The aim is the biaxial strain in the (001) plane at which Ta6SiGe (Pm-3) has a mean nearest-neighbour distance of 2.6157 Å (tolerance 0.0020 Å). Runs were done with PBEsol in VASP. The setting can only take the values -2, -1, 0, +1 and +2 %.

Starting at 0 % gives 2.6053 Å. Current result: too low. Stretching a crystal usually moves its atoms apart, so the correction points one way, and +2 % is the next run. It gives 2.6211 Å. From a linear estimate the target lies at about +1.3 %, so next is +1 %, the closest available. It gives 2.6127 Å. The target of 2.6157 Å falls between the results for +1 % and +2 %, which are adjacent settings, and both miss it by more than the tolerance. Best available: +1 %, giving 2.6127 Å. A straight line between the two reaches the target near +1.4 %.

Below is the complete record of runs, in chronological order.

<table>
<tr><th>strain (%)</th><th>mean nearest-neighbour distance (Å)</th></tr>
<tr><td>0</td><td>2.6053</td></tr>
<tr><td>2</td><td>2.6211</td></tr>
<tr><td>1</td><td>2.6127</td></tr>
</table>